We looked for the pressure at which the elastic constant C44 of MoSi2 (I4/mmm) comes to 217 GPa, allowing a tolerance of 2 GPa. Each run used PBEsol in VASP 6.6.1. Bear in mind that we can only look at 0, 5, 10 and 15 GPa, since those are the settings for which runs can be done here.

At 0 GPa, the starting point, the result is 206 GPa.

The first run sat at one end of the available settings and its value came out too low. That leaves only the settings on one side, so the next run uses 5 GPa, which gives 218 GPa.

The search is finished: the result lies within the tolerance, reached in two runs.

An interpolation between the runs puts the point where the value equals 217 GPa at about 4.58 GPa.